The aim was to find which of 13 crystals of space group P4/mmm had a longitudinal speed of sound of 2.628 km/s, within 0.100 km/s. The longitudinal speed of sound was calculated for one candidate at a time with PBEsol in VASP.

The table below records the mean nearest-neighbour distance of each candidate, taken from earlier calculations.

\begin{tabular}{lr}
\hline
candidate & mean nearest-neighbour distance (Å) \\
\hline
KAgBr2 & 3.027 \\
NiAg2Rh & 2.669 \\
In2CoNi & 2.675 \\
PtRh & 2.720 \\
CsKBr2 & 3.474 \\
BaZrSeO2 & 2.418 \\
LuTiH4 & 1.966 \\
Ta3Mo & 2.805 \\
FePbO2 & 2.379 \\
Cd3BN3 & 1.894 \\
BaTi2SnO6 & 2.124 \\
Y2BiAs & 3.004 \\
CsMg4P3 & 2.710 \\
\hline
\end{tabular}

The choice of candidates followed a trend seen in earlier results for crystals of space group P4/mmm: where the mean nearest-neighbour distance was larger, the longitudinal speed of sound was mostly lower. The first calculation, for LuTiH4, returned 5.173 km/s. Above target, so the search moved to a larger mean nearest-neighbour distance: Y2BiAs (3.004 Å) gave 4.202 km/s. Since the value exceeded the target, CsKBr2 was chosen for its larger mean nearest-neighbour distance of 3.474 Å. Its result was 2.603 km/s. This was the crystal sought, and the search for 2.628 km/s ended after three runs.